Adjusting the biaxial strain in the (010) plane to reach a target volume per atom in AlGaO3 (C2/m)

We look for the biaxial strain in the (010) plane at which AlGaO3 (C2/m) has a volume per atom of 9.68 Å³. A result within 0.03 Å³ of this counts as a match. All runs use PET-MAD-S 1.6 in UPET 0.3.1. It helps to know from the start that runs are possible only at -1.2, 0, +1.2 and +2.4 % and at no setting in between.

To start, we run the calculation at 0 %. It gives 9.85 Å³.

At this point the result is too high. Here a basic fact helps us: stretching a crystal usually gives it more volume. Following it, we choose -1.2 % for the next run and obtain 9.68 Å³.

Because this is within the tolerance, the search is finished after two runs.